To identify which of 9 crystals that contain sodium has an effective hole mass of 0.93 mₑ within 0.05 mₑ, we compute the effective hole mass of individual candidates sequentially with PBE+D4 in CP2K 2026.2. The crystal structures were relaxed beforehand with PBEsol.

For each candidate, the band gap has been determined in earlier calculations. These values are collected below.

| candidate | band gap (eV) |
|---|---|
| NaCuCl2 (Amm2) | 0.6 |
| RbNaLi2O2 (Pmn2_1) | 1.7 |
| Na3As2PI2 (Fmm2) | 1.1 |
| NaLiSe2 (P6_3/mmc) | 0.3 |
| NaCu3Ag2Cl6 (P31m) | 0.5 |
| Na7LiO4 (C2/m) | 1.4 |
| KNaH2O2 (Pm) | 2.9 |
| Na3As2PBr2 (Fmm2) | 0.7 |
| NaAgCl2 (Amm2) | 1.7 |

Earlier results for crystals that contain sodium show that those with a larger band gap mostly also have a larger effective hole mass. This tendency guides the choice of candidates.

The search starts with KNaH2O2, which gives 1.67 mₑ. This result is too high, so a crystal with a smaller band gap is chosen next: RbNaLi2O2, with a band gap of 1.7 eV. It gives 1.88 mₑ. For RbNaLi2O2, the value departed from the target against expectation, so the band gap alone does not determine the outcome. The search proceeds nonetheless. With the result too high, NaCu3Ag2Cl6 is selected for its smaller band gap (0.5 eV). Its calculated value is 0.93 mₑ. Accordingly, this is the crystal in question, and the search ends here.